### Search among crystals that contain tin for a target maximum zone-centre phonon frequency without LO shift

Aim: among 12 crystals that contain tin, find one with a maximum zone-centre phonon frequency without LO shift of 706.5 cm⁻¹ (tolerance 30.0 cm⁻¹). Each candidate is calculated in turn with PBE, using VASP. Volume per atom for each candidate, from earlier calculations:

```
candidate,structure,volume per atom (Å³)
Si2SnCO8,C2,12.739
Si14GeSn,P-42m,21.418
HfAl2SnO6,P4/mmm,10.274
Si3Ge2Sn,Imm2,24.014
ScTaSn2O6,Pmm2,14.429
Ca2ZrSnO6,Fm-3m,13.771
WSnO5,I4mm,19.119
SrTi2SnO6,P4/mmm,12.276
CdSnSb2,R3m,36.324
Sr3Zr2SnO9,P4/mmm,14.344
Rb4SnS4,P-43m,35.400
ZnSnN2,R3m,14.076
```

Earlier results for crystals that contain tin show that those with a larger volume per atom mostly have a lower maximum zone-centre phonon frequency without LO shift. Used this to choose the next candidate. For ZnSnN2, taken first, the calculated maximum zone-centre phonon frequency without LO shift is 602.0 cm⁻¹. That is below the target. Moved to a smaller volume per atom with HfAl2SnO6, at 10.274 Å³. Result: 822.0 cm⁻¹. Linear estimate from the last two results: target near a volume per atom of 12.270 Å³. Closest remaining candidate is SrTi2SnO6 (12.276 Å³). Result: 696.8 cm⁻¹. Match found: this is the crystal that was looked for. Search closed.